The aim here is to find the strain along [100] under uniaxial stress at which the volume per atom of Ga2InSb2As (I-4m2) reaches 28.505 Å³, within 0.007 Å³. Calculations with SevenNet-l3i5+D3(BJ) in SevenNet 0.13.0 provide the answer. Because runs can only be performed at -0.5, 0, +0.5 and +1 %, the question comes down to choosing among these settings.

At 0 %, the opening run comes out at 28.550 Å³. It is known that stretching a crystal usually gives it more volume. Since the value found so far is too high, the search shifts accordingly to -0.5 %, where the result is 28.503 Å³. This is within the tolerance of the target value, so no further runs are needed. Judging by interpolation between the runs, exactly 28.505 Å³ lies at around -0.479 %.